# Setting the pressure so that Mg2CdGe3O6 (Cm) has the required density

The density of Mg2CdGe3O6 (Cm) is to be brought to 5.55 g/cm³, within 0.04 g/cm³, by choosing the pressure. Each run is a PBEsol calculation in GPAW. Only 0, 3, 6 and 9 GPa may be used as settings for the runs.

A first calculation at 0 GPa yields 4.71 g/cm³. So far the result is too low, and pressure raises the density. This points to 3 GPa, where we obtain 5.05 g/cm³. Not far enough yet. Going on to 6 GPa gives 5.35 g/cm³. A linear estimate from the last two runs puts the target near 8.0 GPa. We take the closest setting, 9 GPa, and obtain 5.52 g/cm³. That is close enough to the target, so we stop here.

Below is a summary of every run, listed in the order in which it was done.

```
pressure (GPa),density (g/cm³)
0,4.71
3,5.05
6,5.35
9,5.52
```